## Looking through crystals that contain cadmium for a set value of elastic constant C13

We have 11 crystals that contain cadmium and want the one whose elastic constant C13 is 30 GPa, give or take 1 GPa. Using rVV10 in the unnamed code, we compute the elastic constant C13 candidate by candidate. For reference, these are the volumes per atom of the candidates from earlier calculations.

| candidate | volume per atom (Å³) |
|---|---|
| La2MnCdO6 (R-3) | 13.3 |
| CdI2 (P4_2/nmc) | 41.0 |
| CdCoSe2 (P-4m2) | 24.3 |
| CdGe2Cl6 (P-3m1) | 25.7 |
| CdGe2Br6 (P-3m1) | 29.8 |
| CdGeS2 (P4/mmm) | 21.0 |
| CdI2 (R-3m) | 36.5 |
| CdSnS2 (P4/mmm) | 23.2 |
| CdAsSe3 (R-3) | 26.6 |
| CdGe2I6 (P-3m1) | 36.6 |
| SrCdPF (P4/nmm) | 20.6 |

For crystals that contain cadmium, earlier results suggest a simple rule: a larger volume per atom mostly means a lower elastic constant C13. We follow it here.

Our first calculation, for CdGe2I6, gives 11 GPa. Since the result is below the target, we pick CdGe2Br6, with a smaller volume per atom of 29.8 Å³. Result: 13 GPa. That is too low, so next we take a crystal with a smaller volume per atom: CdSnS2, whose volume per atom is 23.2 Å³. It gives 31 GPa. That is within the tolerance, so the search is over.